This workflow searches 10 films with (010) faces for a density of states at the Fermi level of 0.480 states/eV per atom, accepting results within 0.010 states/eV per atom. Each candidate is calculated in turn with PBE in the unnamed code. Values of mean nearest-neighbour distance from earlier calculations are available for all candidates:

```
candidate           crystal structure                     film  mean nearest-neighbour distance (Å)
CaZrSi2(010)                     Amm2                    6.1 Å                                 2.64
Ni2PtRuSi2Ge2(010)                  –  12 Å, Ru at the surface                                 2.35
Cu5Pt(010)                       C2/m                   11.8 Å                                 2.56
ZrTi2N3(010)                     Immm                    8.8 Å                                 2.09
AlNi2As(010)                   Pmn2_1                   10.8 Å                                 2.36
CaMgZr2Si4(010)                     –   8 Å, Mg at the surface                                 2.61
Fe3Co2Pt(010)                    Cmmm                    5.8 Å                                 2.51
NiPtSiGe(010)                  Pmc2_1                   11.9 Å                                 2.37
NiPtSi2(010)                   Pmc2_1                   11.7 Å                                 2.33
TiSi2(010)                       Immm                    5.1 Å                                 2.60
```

Among films with (010) faces, a larger mean nearest-neighbour distance has mostly gone with a higher density of states at the Fermi level in earlier results. The search uses this to decide which candidate to try. The first candidate is Fe3Co2Pt(010), with a calculated density of states at the Fermi level of 1.068 states/eV per atom. Since the value is too high, ZrTi2N3(010) is tried next because of its smaller mean nearest-neighbour distance of 2.09 Å. Its result is 0.480 states/eV per atom. That matches the target within the tolerance, and the search stops.